Our goal is a mean nearest-neighbour distance of 2.621 Å for LaMn4Al8 (I4/mmm), within 0.002 Å, and the setting we can change is the biaxial strain in the (001) plane. We find it by running PBEsol calculations in VASP. To answer this, we work with a short list of settings: -2.25, -1.5, -0.75 and 0 %. No other settings can be used for the runs.

The first run, at 0 %, gives 2.634 Å. At this point the result is too high. Here a basic fact helps us: stretching a crystal usually moves its atoms apart. Following it, we choose -0.75 % for the next run and obtain 2.620 Å. This is close enough to the target of 2.621 Å, so the search ends after two runs. If we want exactly 2.621 Å, interpolating between the runs gives a setting of about -0.696 %.